Finding the share of Pd replaced by Pt that gives CrPd4 (I4/m) the longitudinal speed of sound we want

Here is how I looked for the share of Pd replaced by Pt that brings the longitudinal speed of sound of CrPd4 (I4/m) to 4.337 km/s, within 0.010 km/s. All runs used r2SCAN in the unnamed plane-wave code. Keep in mind that the calculations can only be done at 0, 25, 62.5, 75 and 100 %.

At 25 %, the first result was 4.482 km/s. Since the value was too high and a single run gives no direction, I tried 0 % next and got 4.638 km/s.

A linear estimate from the last two runs gives about 48 %. Running at 62.5 %, the nearest setting available, gave 4.335 km/s. Since that falls inside the tolerance, no further runs were needed. In total it took three runs.